# Isotropic strain as a control on the pressure of ZnS (wurtzite)

The task: find the isotropic strain at which ZnS (wurtzite) has a pressure of 6.87 GPa, within 0.40 GPa. We calculate with PBEsol in the unnamed code. We treat the settings as a discrete list: -3, -2.4, -1.8, -1.2 and −0.6 %. A run at any value outside this list is not possible.

The first run, at −0.6 %, gives 1.48 GPa.

So far the result is too low. We know that compressing the lattice raises the pressure. This points us to −1.8 %, and the run there gives 4.83 GPa.

The last two runs, joined by a straight line, put the target at about −2.53 %. We take −2.4 % as the nearest setting and find 6.73 GPa.

After three runs, −2.4 % gives 6.73 GPa, which meets the target.